We want the biaxial strain in the (100) plane at which TiVO4 (Cmmm) has a density of 4.55 g/cm³, to within 0.01 g/cm³. The runs below use PBEsol in Quantum ESPRESSO. For this question, the choice is limited to -0.8, 0, +0.8 and +1.6 %, since those are the only settings at which runs are possible.

We start at 0 %. This gives 4.49 g/cm³.

The current value is too low, and stretching a crystal usually lowers its density. This points to -0.8 % as the next setting. The run gives 4.55 g/cm³.

That result is close enough to the target, and the search ends.